Finding the strain along [11-20] under uniaxial stress that gives Ga3AlN4 (P3m1) a chosen volume per atom

My aim was to find the strain along [11-20] under uniaxial stress for which the volume per atom of Ga3AlN4 (P3m1) comes to 11.033 Å³ with an accuracy of 0.006 Å³. I did this with PET-OMAD-S in UPET. The settings available to me were -2.25, -1.5, -0.75 and 0 %, and no others.

My first run, at -1.5 %, gave 11.072 Å³.

The value so far was too high. Since stretching a crystal usually gives it more volume, I moved to -2.25 %, which gave 11.029 Å³. That is close enough to the target of 11.033 Å³, and the search ended after two runs.